Among 9 crystals of three elements, one with a mean nearest-neighbour distance of 2.0975 Å (tolerance 0.0200 Å) is sought. The mean nearest-neighbour distance is calculated candidate by candidate using LDA in SIESTA 5.4.2.

The table below gives the known mean atomic mass of every candidate.

```
candidate         mean atomic mass (u)
P3Se2S (P-3m1)                   47.15
WTeSe (P6_3mc)                  130.14
TiPtTe4 (P2/m)                  125.56
ScInN2 (P-4m2)                   46.95
YRh3C (Pm-3m)                    81.93
Ga5As3N2 (Imm2)                  60.14
PtSnTe4 (P2/m)                  137.36
Ga2Ge2O5 (P-3m1)                 40.52
CoNiSi2 (P2_1)                   43.45
```

The choice is guided by earlier results for crystals of three elements: in these, the mean nearest-neighbour distance is mostly larger where the mean atomic mass is higher.

The search starts with YRh3C, which gives 2.2209 Å. The value is above the target. The next candidate has a lower mean atomic mass: Ga5As3N2, at 60.14 u, which gives 2.1322 Å. A linear estimate from the last two results points to a mean atomic mass of roughly 51.62 u. The closest remaining candidate is P3Se2S, at 47.15 u, which gives 2.5912 Å. For P3Se2S the result moves away from the target, which shows that the mean atomic mass does not decide everything. As the result is too high, the search moves to a lower mean atomic mass, choosing Ga2Ge2O5 (40.52 u). This gives 2.1028 Å. This is the crystal being sought, so the search ends here.